### Target maximum gap near the Fermi level: a search among point defects in crystals that contain silicon

Which of 11 point defects in crystals that contain silicon has a maximum gap near the Fermi level of 0.51 eV, within 0.09 eV? The maximum gap near the Fermi level is calculated for one candidate at a time, with r2SCAN in GPAW 26.7.0. Table of distances to the site's neighbours, one per candidate, from earlier calculations:

```
candidate,crystal structure,defect,mean distance to neighbours (Å)
Si5Ge7,R3,"Al-doped, cell of 24 atoms",2.4534
SiGe7,P3m1,"Al-doped, cell of 32 atoms",2.4524
Be2SiGeAs4,I-4,"Te-doped, cell of 32 atoms",2.5374
SiGe3,R3m,"Sb-doped, cell of 28 atoms",2.6121
Si3N4,I-43d,12.5% O,1.8161
SiGe2,I-4m2,12.5% Sb,2.6023
SiGe9,I-4,"Sn-doped, cell of 40 atoms",2.5893
SiC,P6_3mc,"Al-doped, cell of 32 atoms",1.9766
Mg2Si,antifluorite,"As-doped, cell of 24 atoms",2.8201
Ge2SiN4,P2_1/m,6.25% O,1.9042
Si7Ge,Cm,7.14% Al,2.4331
```

The search relies on earlier results for point defects in crystals that contain silicon. In these, the maximum gap near the Fermi level is mostly smaller where the distance to the site's neighbours is larger. First: Te-doped Be2SiGeAs4. Result: 0.72 eV. That is too high. Next comes a crystal with a larger distance to the site's neighbours: Sn-doped SiGe9, at 2.5893 Å. It gives 0.48 eV. The target was 0.51 eV. This crystal meets it. No further candidates are needed.